ZnCdTe2 (P3m1): vary thickness of a film with (11-20) faces until the mean nearest-neighbour distance is 2.6545 Å (tolerance 0.0010 Å). Calculated with r2SCAN using the unnamed plane-wave code. Runs are available only at 6.6, 8.8, 11 and 13.3 Å.

Initial setting 13.3 Å, result 2.6702 Å.

Result of the first run is above the target. That run already sat at the limit of the range, so the search can only move one way. 11 Å gives 2.6656 Å.

The last step helped but did not reach the target, so 8.8 Å is next. It gives 2.6547 Å.

That meets the tolerance. No further runs needed.